Among 11 films that contain oxygen, we look for one with an ionisation energy of 5.484 eV, to within 0.100 eV. Calculations use LDA in the unnamed plane-wave code, one candidate per run.

Earlier calculations give the following values of mean nearest-neighbour distance for the candidates:

| candidate | crystal structure | film | mean nearest-neighbour distance (Å) |
|---|---|---|---|
| ZrSi3O8(100) | Cmmm | 8.9 Å | 1.76 |
| LiNbO2(11-20) | P6_3/mmc | 7.2 Å | 1.96 |
| SnSiO4(010) | Cmmm | 6.4 Å | 1.83 |
| SrLaCuO4(100) | I4mm | 3.8 Å | 2.07 |
| La3LuO6(010) | Cm | 3.8 Å | 2.18 |
| MgCd3O4(10-10) | – | 12 Å, Mg at the surface | 2.04 |
| ZrTi3O8(010) | Cmmm | 9.8 Å | 1.89 |
| HfO2(100) | P4_2/nmc | 14.1 Å | 2.01 |
| TiO2(001) | rutile | 5.8 Å | 1.78 |
| GaCuO2(10-10) | P6_3/mmc | 10.2 Å | 1.84 |
| SiO2(001) | rutile | 4.0 Å | 1.65 |

Earlier results for films that contain oxygen point to a trend. A larger mean nearest-neighbour distance mostly comes with a lower ionisation energy, so we pick candidates accordingly. Candidate one: SiO2(001). Result: 7.103 eV. The value is above the target. A larger mean nearest-neighbour distance is therefore sought, and SnSiO4(010) (1.83 Å) is calculated next, giving 7.815 eV. Contrary to the rule of thumb, SnSiO4(010) takes us further from the target. The mean nearest-neighbour distance is clearly not the only factor, and we continue. With the result too high, the next pick was SrLaCuO4(100), whose mean nearest-neighbour distance was larger at 2.07 Å. It gave 4.617 eV. Following a straight line through the last two points, we look for a mean nearest-neighbour distance near 2.00 Å. That leads to HfO2(100) (2.01 Å), with a result of 5.959 eV. Drawing a straight line through the two latest results gives a mean nearest-neighbour distance of about 2.03 Å. We take MgCd3O4(10-10), at 2.04 Å the closest of those left, and get 5.471 eV. The value is within the tolerance, so the search ends with this crystal after five runs.